Among 8 films with (10-11) faces, the aim is to find a crystal with a density of states near the Fermi level of 0.78 states/eV per atom, within 0.04 states/eV per atom. Each candidate is calculated in turn, using PBEsol in the unnamed code. The table below lists the mean nearest-neighbour distance of each candidate, as known from earlier calculations.

<table>
<tr><th>candidate</th><th>crystal structure</th><th>film</th><th>mean nearest-neighbour distance (Å)</th></tr>
<tr><td>Mg3Al2B10(10-11)</td><td>–</td><td>11 Å, Al at the surface</td><td>1.94</td></tr>
<tr><td>Ti6NO(10-11)</td><td>P-31c</td><td>8.0 Å</td><td>2.02</td></tr>
<tr><td>NbCo6Ge6(10-11)</td><td>P6/mmm</td><td>11.2 Å</td><td>2.38</td></tr>
<tr><td>TiO(10-11)</td><td>P-62m</td><td>9.5 Å</td><td>1.96</td></tr>
<tr><td>Ti(10-11)</td><td>P6/mmm</td><td>11.4 Å</td><td>2.63</td></tr>
<tr><td>Mo2O3(10-11)</td><td>–</td><td>10 Å, O at the surface</td><td>1.99</td></tr>
<tr><td>Ti9Se2O7(10-11)</td><td>–</td><td>7 Å, Se at the surface</td><td>2.02</td></tr>
<tr><td>Ni4Pd(10-11)</td><td>R-3m</td><td>4.4 Å</td><td>2.36</td></tr>
</table>

In earlier results for films with (10-11) faces, crystals whose mean nearest-neighbour distance is larger mostly have a density of states near the Fermi level that is higher, which serves as a guide for the selection.

1. The first candidate is Mg3Al2B10(10-11), whose density of states near the Fermi level comes out as 0.24 states/eV per atom.
2. Since the result lies below the target, a crystal with a larger mean nearest-neighbour distance is taken next: NbCo6Ge6(10-11), at 2.38 Å, which gives 0.73 states/eV per atom.
3. With the last result too low, Ti(10-11) is chosen next for its larger mean nearest-neighbour distance of 2.63 Å. Its calculation gives 1.42 states/eV per atom.

The search finishes without success after three runs. The computed values, read together with the selection rule, narrow the expected mean nearest-neighbour distance to the range from 2.38 Å to 2.63 Å, and no candidate that has not yet been run lies within it. The closest of the completed calculations was for NbCo6Ge6(10-11), which gave 0.73 states/eV per atom.